**Tuning the lattice parameter a of Au (fcc) by pressure**

The question is at which pressure the lattice parameter a of Au (fcc) reaches 4.0991 Å, within 0.0030 Å. Calculations with MACE-MPA-0 in MACE answer it. The permitted settings are 0, 2.5, 5 and 7.5 GPa. Runs at other settings are not possible.

Starting at 5 GPa gives a value of 4.1205 Å.

The result up to now is too high. The relevant fact is that pressure usually shortens the lattice parameters. This points toward 7.5 GPa. At 7.5 GPa the value is 4.1010 Å. This lies within the tolerance, and the search ends.